The biaxial strain in its plane at which Bi2S3 (single layer) reaches a target mean nearest-neighbour distance

This section searches for the biaxial strain in its plane that brings the mean nearest-neighbour distance of Bi2S3 (single layer) to 2.617 Å, within 0.001 Å. All runs use r2SCAN in the unnamed code. Only the settings -2, -1, 0, +1 and +2 % are open to us for calculations.

The first run, at 0 %, gives 2.624 Å. The current value is too high, and stretching a crystal usually moves its atoms apart. The next setting is therefore -1 %. It returns 2.619 Å. We keep the direction of the last step and go further, to -2 %, where we get 2.617 Å. The result falls within the tolerance, so no further run is needed.